Among 12 crystals that contain tungsten, one is sought whose effective hole mass equals 1.021 mₑ within 0.010 mₑ. The candidates are calculated one after the other with GLLB-SC in GPAW. The geometries used here come from a relaxation carried out beforehand with PBE+D3(BJ). For each candidate, the minimum direct gap has already been calculated. The values are as follows.

| candidate | minimum direct gap (eV) |
|---|---|
| WMoTeSe3 (Pmc2_1) | 1.387 |
| W2MoTeS5 (Cm) | 1.933 |
| W2SeS3 (P3m1) | 1.777 |
| W4Se3S5 (P3m1) | 1.503 |
| WMo3S8 (Pmm2) | 1.795 |
| WMo3Se5S3 (P3m1) | 1.601 |
| W3MoTe2Se6 (Pm) | 1.311 |
| W2Mo2TeSe7 (P3m1) | 1.580 |
| WMoSe4 (Pmmn) | 1.457 |
| W2Se3S (P2_1/m) | 1.545 |
| W2Mo2TeSe7 (Pm) | 1.563 |
| WMoSe4 (P-6m2) | 1.645 |

Among crystals that contain tungsten, the effective hole mass has in earlier results mostly fallen as the minimum direct gap rises, and the search is guided accordingly. The first crystal calculated is WMo3S8, with a result of 0.687 mₑ. As the value falls short of the target, the next candidate should have a smaller minimum direct gap. This is W4Se3S5, at 1.503 eV, which gives 0.959 mₑ. A straight line through the last two results puts the target at a minimum direct gap of about 1.436 eV. Of the crystals left, WMoSe4 (Pmmn) comes nearest, with 1.457 eV. It gives 0.950 mₑ. The rule of thumb fails for WMoSe4 (Pmmn), whose result moved away from the target. The minimum direct gap is thus not decisive on its own, and further candidates are calculated. Since the value is too low, a candidate with a smaller minimum direct gap is chosen, namely WMoTeSe3 (1.387 eV). The calculation gives 1.026 mₑ. This crystal therefore satisfies the condition, and the search ends after four runs.